Ba3Si6N4O9 (P3): adjusting biaxial strain in the (0001) plane to reach a required mean nearest-neighbour distance

The task is to find the biaxial strain in the (0001) plane at which Ba3Si6N4O9 (P3) has a mean nearest-neighbour distance of 1.7843 Å, to within 0.0010 Å. Calculations with PBEsol, run in GPAW, are used for this. The setting can take only the values -3, -1.5, 0, +1.5 and +3 %, and each run uses one of these.

At -1.5 %, the starting point, the result is 1.7883 Å. So far the value is too high. It is known that stretching a crystal usually moves its atoms apart. The search therefore moves to -3 %, with the result 1.7842 Å. Since this value is within the tolerance, no further run is needed. In total, the search took two runs. Interpolation between the calculated points puts exactly 1.7843 Å near -2.96 %.